We search 9 point defects in crystals that contain silicon for a crystal with a change in volume per atom of 2.10 %, accepting deviations up to 0.10 %. Each candidate is calculated separately with RPBE in VASP.

The following table lists the distance to the site's neighbours of each candidate, as known from earlier calculations.

| candidate | crystal structure | defect | mean distance to neighbours (Å) |
|---|---|---|---|
| SiGe4 | I-4m2 | Bi-doped, cell of 50 atoms | 2.726 |
| Zr3HfSi4S4 | I4mm | 25% As | 2.698 |
| HfSiO4 | F-43m | Ag-doped, cell of 24 atoms | 1.980 |
| Si2GeC | P6_3mc | 6.25% Ga | 2.205 |
| Si3Ge | P3m1 | Mg-doped, cell of 36 atoms | 2.608 |
| Si8Ge7C | Amm2 | 14.3% As | 2.437 |
| CoNiSi2Ge2 | R3m | Al-doped, cell of 24 atoms | 2.585 |
| SiGe7 | P-43m | P-doped, cell of 32 atoms | 2.494 |
| Si2SnC3 | P3m1 | N-doped, cell of 24 atoms | 2.066 |

For point defects in crystals that contain silicon, earlier results indicate that a larger distance to the site's neighbours mostly comes with a larger change in volume per atom, so the next candidate is picked accordingly.

The first candidate is P-doped SiGe7, for which the change in volume per atom comes out as 0.86 %. The result is below the target, so we continue with Zr3HfSi4S4 with 25% As, a candidate with a larger distance to the site's neighbours (2.698 Å), and obtain 1.43 %. Because the last result is too low, we move to Bi-doped SiGe4, whose distance to the site's neighbours of 2.726 Å is larger. The calculation yields 2.05 %. That agrees with the target of 2.10 % closely enough, so this is the crystal in question, and the search stops.